This section finds, by PET-MAD-S 1.6 calculations in UPET, the share of Sb replaced by As at which the density of AlGa2InSb4 (Pm) comes within 0.010 g/cm³ of 5.219 g/cm³. Calculations are available only at 0, 25, 50, 75 and 100 %.

At 25 %, the calculation yields 5.178 g/cm³. Too low, and with a single point the direction is undetermined. A second run at 50 % yields 5.144 g/cm³. The change went against the target, so the next setting, 0 %, lies on the other side. It gives 5.219 g/cm³. This meets the target within the tolerance. No further runs were made.